Screening of crystals that contain nitrogen for a specified density

Which of 8 crystals that contain nitrogen has a density of 10.45 g/cm³, within 0.20 g/cm³? Candidates are calculated one by one, using r2SCAN in the unnamed plane-wave code. Each candidate's mean atomic mass is known in advance, as shown here.

| candidate | mean atomic mass (u) |
|---|---|
| HfNb2N3 (I4/mmm) | 67.7 |
| TaWN2 (Cm) | 98.2 |
| Ga2InN3 (P3m1) | 49.4 |
| Zr3N4 (Fd-3m) | 47.1 |
| AlGaAsN (P222_1) | 46.4 |
| HfSi4GeN8 (Pm) | 34.0 |
| AgTeCN (R3m) | 65.4 |
| Y2GaInN4 (R-3m) | 52.3 |

The selection draws on earlier results for crystals that contain nitrogen, in which a higher mean atomic mass has mostly been accompanied by a higher density. The first calculation, for Ga2InN3, yields 6.44 g/cm³. The value falls short of the target. We therefore moved to HfNb2N3, whose mean atomic mass is higher at 67.7 u, and obtained 10.09 g/cm³. This is below the target, so a crystal with a higher mean atomic mass was chosen next: TaWN2, whose mean atomic mass is 98.2 u. It gives 13.18 g/cm³. Search closed after three runs. On the results to date and the rule used to guide the search, the required crystal should have a mean atomic mass between 67.7 u and 98.2 u. None of the candidates not yet tried falls within that range. The nearest result was that of HfNb2N3, at 10.09 g/cm³.